At what biaxial strain in the (001) plane does the band gap of Bi2SeO2 (I4/mmm) reach 0.232 eV, within 0.010 eV? Calculations with PW91 in FLEUR answer this. Before these calculations, each structure was relaxed with PBEsol. Runs are possible only at 0, +0.75, +1.5 and +2.25 %.

Start at 0 %. This gives 0.520 eV. The result is too high, and the first run sat at the edge of the range. So only one direction is left. Running +0.75 % gives 0.424 eV.

Assuming a straight line through the last two runs, the target falls at about +2.25 %. The nearest setting, +2.25 %, gives 0.235 eV. This is within the tolerance. The search ends.